Calculations with r2SCAN in the unnamed plane-wave code are used to determine the pressure at which the shortest interatomic distance of GaN (wurtzite) equals 1.901 Å, within 0.008 Å. Calculations are available only at the following settings: -1, 0, 3, 7, 15, 30, 50, 75 and 100 GPa.

A first calculation at 0 GPa gives 1.946 Å. It is known that pressure usually brings the atoms closer together. As the value was too high, the search moved to 15 GPa, and the result was 1.903 Å. The deviation from the target is within the tolerance. The search therefore ends.